### Finding the pressure that gives GaB5P2N4 (Amm2) a chosen lattice parameter a

For GaB5P2N4 (Amm2), we look for the pressure at which the lattice parameter a comes to 6.46 Å, within 0.02 Å. Each run is a calculation with PBE+D3(BJ) in VASP. Calculations are available only at the following settings: 0, 0.5, 1, 1.5 and 2 GPa.

Our starting point is 0 GPa, which gives 6.73 Å. The value so far is too high. Since pressure usually shortens the lattice parameters, the next setting should lie on the side this indicates, so we try 0.5 GPa. It gives 6.62 Å.

Taking the last two runs and joining them with a straight line, we expect the target at roughly 1.23 GPa. The closest available setting, 1 GPa, gives 6.54 Å. From a straight line through the two most recent results, the target lies at about 1.50 GPa. So the next run is at 1.5 GPa, the nearest available setting. It gives 6.46 Å. The result lies within the tolerance, so no further runs are needed.